### Which of the crystals of space group P-3m1 has the wanted elastic constant C12

The task is to find a crystal with an elastic constant C12 of 30.25 GPa, within 5.00 GPa, among 9 crystals of space group P-3m1. Each candidate is calculated separately with SevenNet-0 in SevenNet. The following table gives the volume per atom of the candidates. The values come from earlier calculations.

| candidate | volume per atom (Å³) |
|---|---|
| TaAl4C4 | 11.6 |
| HfTiIn2Si2 | 18.8 |
| Ba2TiNbTe6 | 32.2 |
| Mo4BP2C | 12.9 |
| Bi2O3 | 15.7 |
| K2LiFeF6 | 15.1 |
| LuYO3 | 13.3 |
| Sc3C2F | 13.1 |
| Sr2ZrHfS6 | 25.5 |

Among crystals of space group P-3m1, a larger volume per atom has in earlier results mostly gone together with a lower elastic constant C12. The search draws on this tendency.

We begin with LuYO3, which gives 148.81 GPa. The value lies above the target. A larger volume per atom is called for, and Sr2ZrHfS6, at 25.5 Å³, gives 31.89 GPa. This value is close enough to the target of 30.25 GPa. The search among the crystals ends here.